The task is to find the biaxial strain in the (001) plane at which the maximum zone-centre phonon frequency without LO shift of HgTe (zinc blende) reaches 126.58 cm⁻¹, within 0.80 cm⁻¹, using PBEsol calculations in GPAW. The available settings were limited to -4.5, -3, -1.5 and 0 %.

A first run is made at 0 % and gives 110.77 cm⁻¹. With the first setting already at the limit of the range and its result too low, every remaining candidate lies on one side. Next in line is −3 %, with a result of 120.87 cm⁻¹. Linear estimation from the last two runs gives about −4.7 %. At −4.5 %, the closest setting available, the result is 126.34 cm⁻¹. With this value inside the tolerance, the search stops after three runs.